My goal was to find, among 14 crystals that contain sulfur, one whose band gap comes to 1.7 eV within 0.1 eV. I ran PBEsol calculations in the unnamed plane-wave code for one candidate at a time.

The table below gives the mean atomic mass of each candidate, known before the search.

| candidate | mean atomic mass (u) |
|---|---|
| Rb2S (antifluorite) | 67.7 |
| PbS (zinc blende) | 119.6 |
| SbS2NF6 (C2/m) | 31.4 |
| MgS (Cc) | 28.2 |
| MnS (wurtzite) | 43.5 |
| WS3 (ReO3 type) | 70.0 |
| HgS (P6_3mc) | 116.3 |
| MoS (rock salt) | 64.0 |
| GaS (R-3m) | 50.9 |
| Li2S (antifluorite) | 15.3 |
| BeS (zinc blende) | 20.5 |
| NiS2 (R-3m) | 40.9 |
| HfSeS (P3m1) | 96.5 |
| BiS (rock salt) | 120.5 |

Earlier results for crystals that contain sulfur show that those with a higher mean atomic mass mostly have a smaller band gap, so I used that to guide my choice. The first candidate was BeS. Its band gap is 2.9 eV. The result exceeded the target, and a candidate with a higher mean atomic mass was chosen, GaS at 50.9 u. This gave 1.7 eV. So this is the crystal I was looking for, and I stopped after two runs.